At which strain along [110] under uniaxial stress does the transverse strain of Si (diamond) come to 0.162 %, within 0.030 %? Calculations with modified Tersoff in LAMMPS 22 Jul 2025 give the answer. Calculations are available only at the following settings: -1.5, -0.75, +0.75 and +1.5 %.

The first run, at +1.5 %, gives -0.283 %.

At this point the result is too low. It is known that a crystal that is stretched in one direction usually shrinks across it. The search therefore continues with -0.75 %, and the value becomes 0.170 %.

This meets the target within the tolerance. In total the search took two runs.